Using PBE in CP2K, we compute the density of states near the Fermi level of 9 films with (001) faces that contain carbon one by one until a candidate reaches 0.14 states/eV per atom within 0.01 states/eV per atom. We list the mean nearest-neighbour distance of all candidates, taken from earlier calculations, in the table below.

```
candidate      crystal structure                     film  mean nearest-neighbour distance (Å)
NbCrC2(001)                    –   9 Å, Cr at the surface                               2.0880
TiC(001)               rock salt                    4.3 Å                               2.0980
NbC(001)                       –   9 Å, Nb at the surface                               2.1443
HfC(001)               rock salt                    9.3 Å                               2.2691
Co2C(001)                   Pnnm                    4.2 Å                               1.8388
Hf3Nb2C5(001)                  –  12 Å, Nb at the surface                               2.1870
Ti2NbCN2(001)               Immm                   13.7 Å                               2.1100
TaNb2CN2(001)               Immm                   14.0 Å                               2.1536
Ni3B2C(001)                    –    9 Å, C at the surface                               1.8862
```

The choice of candidates follows a trend seen in earlier results for films with (001) faces that contain carbon. In these, a larger mean nearest-neighbour distance usually comes with a lower density of states near the Fermi level.

We start with NbC(001) and obtain a density of states near the Fermi level of 0.41 states/eV per atom. The value exceeds the target. We therefore choose Hf3Nb2C5(001), whose mean nearest-neighbour distance is larger at 2.1870 Å, and obtain 0.17 states/eV per atom. A larger mean nearest-neighbour distance should lower the result, so we calculate HfC(001), with 2.2691 Å, and find 0.14 states/eV per atom. This crystal fulfils the criterion, which concludes the search.